**Searching films that contain gallium for a chosen ionisation energy**

The task: find, among 10 films that contain gallium, a crystal whose ionisation energy equals 5.7 eV to within 0.1 eV. HSE06@PBE calculations in GPAW handle one candidate at a time. The calculations start from structures already relaxed with PBEsol.

Earlier calculations supply the band gap for all candidates. We list them in the table below.

| candidate | crystal structure | film | band gap (eV) |
|---|---|---|---|
| Al2Ga3As5(010) | Cm | 6.0 Å | 0.85 |
| AlGaAg2As2I2(100) | C2 | 12.3 Å | 1.60 |
| GaIn2P3(100) | Imm2 | 8.1 Å | 1.98 |
| Al3Ga2Sb5(100) | C2 | 19.4 Å | 0.92 |
| AlGaSbAs(11-20) | – | 8 Å, Sb at the surface | 1.03 |
| GaAlP2(010) | Pmc2_1 | 13.3 Å | 2.38 |
| Ga5SbAs4(100) | Imm2 | 8.2 Å | 1.49 |
| AlGa4InAs2P4(010) | Cm | 5.9 Å | 0.71 |
| GaAl3N4(010) | Cm | 4.7 Å | 3.07 |
| NbGaO4(001) | C2/m | 18.9 Å | 5.31 |

To choose candidates, we use a trend from earlier results: among films that contain gallium, a larger band gap mostly comes with a higher ionisation energy.

GaAlP2(010) comes first. Its ionisation energy is 5.9 eV. Too high, so we turn to a smaller band gap and pick GaIn2P3(100) (1.98 eV). The result is 5.7 eV. That matches the target 5.7 eV within the tolerance, and the search stops at this crystal after two runs.